The target is a mean nearest-neighbour distance of 1.9698 Å for LaNbO4 (C2/c), to within 0.0007 Å. Runs with PET-OMAD-S in UPET at different values of the pressure are used to locate it. The available settings for this search are 0, 4, 8 and 12 GPa, so the answer has to be taken from these alone.

Starting at 0 GPa, we obtain 1.9775 Å. With the value too high, the choice of the next setting follows from the fact that pressure usually brings the atoms closer together. Accordingly, 4 GPa is tried next, and it yields 1.9735 Å. From a straight line through the latest two values, the target falls at roughly 7.7 GPa. Running the nearest setting, 8 GPa, gives 1.9696 Å. The search ends here, since 1.9696 Å at 8 GPa lies within the tolerance.